Share of P replaced by As as a means to set the mean nearest-neighbour distance of BeSiP2 (R3m)

The aim here is to find the share of P replaced by As that gives BeSiP2 (R3m) a mean nearest-neighbour distance of 2.2399 Å, within 0.0050 Å. All runs use PBEsol, in GPAW 26.7.0. Values can be obtained at 0, 25, 75 and 100 %, but not in between.

Starting at 25 %, the value is 2.1824 Å. This is too low. One run does not show which way to go. So a second run is made at 0 %. It gives 2.1676 Å. The direction was wrong. The next run is therefore at 75 %. It gives 2.2393 Å. This is within the tolerance. The search ends here.